## Selecting from crystals that contain tungsten by maximum zone-centre phonon frequency without LO shift

The search covers 9 crystals that contain tungsten. Sought: a maximum zone-centre phonon frequency without LO shift of 572.58 cm⁻¹ within 20.00 cm⁻¹, calculated with SevenNet-0 in SevenNet, one candidate per run. Known in advance for all candidates: the mean atomic mass.

```
candidate,structure,mean atomic mass (u)
TiW2CN2,P-6m2,75.9
CoNi3W8,Pm-3m,142.1
BeWO4,F-43m,42.8
Ta2Ru9W,P4/mmm,121.3
HfTi2WO8,C2/m,48.8
WMo3N4,P-6m2,66.0
W2MoSi6,Fmmm,70.2
AlW2N3,P-6m2,72.8
TaW2Si6,Fmmm,79.7
```

Guide for the search: in crystals that contain tungsten, earlier results pair a higher mean atomic mass mostly with a lower maximum zone-centre phonon frequency without LO shift.

Run 1: W2MoSi6. Result 351.85 cm⁻¹.

Since the value is below the target, BeWO4 follows, with its lower mean atomic mass of 42.8 u. It gives 1033.83 cm⁻¹.

A linear estimate through the last two points gives a mean atomic mass of about 61.3 u. Candidate WMo3N4 (66.0 u) is nearest and gives 567.89 cm⁻¹.

The target was 572.58 cm⁻¹, and this crystal meets it. Search stopped after three runs.